The target is a mean nearest-neighbour distance of 2.7853 Å for LaAuGe (P6_3mc), with a tolerance of 0.0008 Å. The pressure is varied between runs, each calculated with r2SCAN in VASP 6.6.1. At settings other than 0, 0.5, 1, 1.5 and 2 GPa, no runs could be done.

Starting at 0 GPa, one obtains 2.8017 Å. It is known that pressure usually brings the atoms closer together. With the current value too high, the search therefore moves to 1 GPa, where the result is 2.7929 Å. Drawing a straight line through the two most recent results gives an estimate of about 1.86 GPa. At the nearest available setting, 2 GPa, the value is 2.7849 Å. The deviation from the target is now within the tolerance, and the search is concluded.